This part of the report searches for the biaxial strain in the (100) plane that gives HfSiO4 (Cmmm) a volume per atom of 9.7 Å³, within 0.1 Å³, based on calculations with PET-MAD-S 1.6 in UPET. Only the settings -2.4, -1.2, 0, +1.2 and +2.4 % were available for the runs.

I started with a run at +2.4 %, which gives 10.5 Å³. It is known that stretching a crystal usually gives it more volume. As the current value was too high, this pointed towards 0 %, and that run returned 10.1 Å³. From a linear estimate based on the last two runs, the target should be reached at about -2.4 %. Running at the nearest available setting, -2.4 %, gives 9.7 Å³. As this falls within the allowed deviation from 9.7 Å³, the search stopped here, having taken three runs in total.